# Strain along [001] under uniaxial stress as a route to a target transverse strain in AlN (rock salt)

Calculations with r2SCAN in VASP 6.6.1 are used to find at which strain along [001] under uniaxial stress the transverse strain of AlN (rock salt) comes to −0.39 %, within 0.04 %. Runs could be performed at -1.5, -0.75, +0.75 and +1.5 % and at no other settings.

The search begins at −1.5 %, which gives 0.43 %. Here the value was too high, and a crystal that is stretched in one direction usually shrinks across it. The next setting chosen on that basis was +0.75 %, giving −0.20 %. A straight line through the last two runs reaches the target at about +1.43 %. The nearest available setting is +1.5 %, which gives −0.40 %. Since this is within the tolerance of the target value, the search was complete after three runs.